# Matching a required effective hole mass among crystals that contain lithium

Which of 16 crystals that contain lithium has an effective hole mass of 1.329 mₑ, within 0.060 mₑ? The effective hole mass is calculated with r2SCAN in VASP for one candidate at a time.

The table below lists the minimum direct gap of each candidate, taken from calculations made earlier.

| candidate | structure | minimum direct gap (eV) |
|---|---|---|
| LiInTe2 | I-42d | 1.919 |
| Li3BrO | Pm-3m | 5.160 |
| LiGaSiO4 | C2/m | 4.370 |
| LiV4BiO12 | P-1 | 1.803 |
| Li5AgTe3 | P-62m | 1.014 |
| Li2MgC2O6 | R-3 | 5.925 |
| Li3LaAsP | P3m1 | 1.235 |
| Li8GeSnO8 | Amm2 | 3.938 |
| Li7TaO6 | R3 | 5.204 |
| LiScPb2O6 | P-31m | 2.046 |
| LiInC | P6_3/mmc | 0.355 |
| Li2TaNbO6 | R3 | 4.078 |
| BaLi2Ta2O7 | I4/mmm | 3.038 |
| Li2SnO3 | Cmc2_1 | 2.707 |
| LiNbS3 | R3c | 1.286 |
| Li2MoGeO6 | R-3 | 2.871 |

Earlier results for crystals that contain lithium show that those with a larger minimum direct gap mostly have a larger effective hole mass. This relation guides the choice among the candidates. The calculation for the first candidate, Li2SnO3, yields 1.424 mₑ. The value exceeds the target, so the search moves to a smaller minimum direct gap, taking LiScPb2O6 (2.046 eV). Its result is 1.349 mₑ. It is thus the crystal that was looked for.